This section searches 12 crystals of four elements for a density of 3.743 g/cm³ within 0.200 g/cm³, calculating one candidate at a time with MACE-MPA-0 in MACE.

For all candidates the mean atomic mass is available in advance. It is listed below.

| candidate | structure | mean atomic mass (u) |
|---|---|---|
| Na2LiAgO2 | C2/c | 32.1 |
| AlGaIn2O6 | Pm | 42.2 |
| Ge3TeSeS | Cm | 76.1 |
| HfW4CN4 | R3m | 98.2 |
| Sc2GeTe3Se | Imm2 | 89.2 |
| MgZnSn4O10 | Amm2 | 45.3 |
| TaNb3C2N2 | R-3m | 64.0 |
| AuPdBi4Sb4 | C222 | 162.6 |
| SrCa3Zn2N4 | Amm2 | 39.5 |
| CsNaNb2O6 | P4/mmm | 43.8 |
| Al2Ga5BiO12 | R3 | 40.2 |
| CaSn2PbO6 | Pmm2 | 58.1 |

In earlier results for crystals of four elements, the mean atomic mass and the density mostly rise together, a higher mean atomic mass corresponding to a higher density. This trend directs the search. For MgZnSn4O10, the first candidate, the calculation gives 5.581 g/cm³. Too high a result calls for a lower mean atomic mass. The candidate SrCa3Zn2N4, at 39.5 u, gives 3.830 g/cm³. This crystal is therefore the one sought, and the search ends.